At which strain along [010] under uniaxial stress does the transverse strain of NbWSe2S2 (Pm) reach 0.300 %, within 0.030 %? Calculations with PBE+D3(BJ) in GPAW answer this. Only the values -1.5, -0.75, +0.75 and +1.5 % can be sampled in the calculations.

The starting point is +0.75 %. It gives -0.147 %. The value is too low at this point. We moved to -0.75 %, since a crystal that is stretched in one direction usually shrinks across it. The new value is 0.136 %. The last two runs, joined by a straight line, point to about -1.62 %. At -1.5 %, the nearest available setting, the result is 0.285 %. This meets the target of 0.300 % within the tolerance. The search ends.